Locating a chosen density among crystals of space group Cm that contain oxygen

We ask which of 13 crystals of space group Cm that contain oxygen has a density of 7.3 g/cm³, within 0.1 g/cm³. We compute the density for one candidate at a time with MACE-MPA-0+D3(BJ) in MACE.

The table below lists the known mean atomic mass of each candidate.

\begin{tabular}{lr}
\hline
candidate & mean atomic mass (u) \\
\hline
GeSn3O8 & 46.40 \\
ScZn2Al3O8 & 27.48 \\
ZrSi2Ge4SnO16 & 33.86 \\
Ga2SiGeO7 & 32.01 \\
MgZn3Cd2O6 & 45.10 \\
Zn3Al2GaTl3O12 & 53.57 \\
Mg3CdO4 & 31.17 \\
Ti3VO8 & 26.88 \\
BaSrTi2O6 & 41.67 \\
MgZn2O3 & 33.84 \\
Sc2TaNbO8 & 40.98 \\
GdAlGa2O6 & 41.97 \\
Al3BiO6 & 38.59 \\
\hline
\end{tabular}

Previous results on crystals of space group Cm that contain oxygen indicate that the density is mostly higher where the mean atomic mass is higher. The search relies on this trend. We compute MgZn3Cd2O6 first and obtain 5.6 g/cm³. Since the value is below the target, we try Zn3Al2GaTl3O12, with a higher mean atomic mass of 53.57 u. This gives 7.3 g/cm³. This crystal is therefore the one sought, and the search ends.